**Tuning the lattice parameter c of AlGaAu2S4 (I-4) through the pressure**

This search looks for the pressure that gives AlGaAu2S4 (I-4) a lattice parameter c of 9.954 Å, within 0.020 Å. Each run is a calculation with PET-MAD-S 1.6+D3(BJ) in UPET 0.3.1. Runs were possible at a fixed set of values, namely 0, 1.5, 3, 4.5 and 6 GPa.

We start at 0 GPa. The result is 10.377 Å.

So far the value is too high. Physics tells us that pressure usually shortens the lattice parameters. That points the search toward 1.5 GPa. The run there gives 10.277 Å.

The last two runs define a straight line. It hits the target at roughly 6.3 GPa. At 6 GPa, the nearest setting, the value is 9.950 Å.

The value falls within the tolerance. With three runs, the search is complete.